The task is to find the share of Ga replaced by In at which AlGa5P6 (Pm) has a transverse speed of sound of 3.2 km/s, within 0.1 km/s. Calculations with PET-OMat-S, run in UPET, provide the answer. The available runs cover 40, 60, 80 and 100 % and nothing in between.

A first run at 100 % returns 2.8 km/s. The search began at one boundary of the settings, where the value proved too low. Moving to the only side left, it tries 80 % and finds 2.9 km/s. Since the last step helped but fell short, the next run is at 60 %, further in the same direction. It returns 3.0 km/s. The value moved toward the target without reaching it. Going further on, to 40 %, gives 3.2 km/s. With the target reached within the tolerance, no further runs are needed. In total the search took four runs.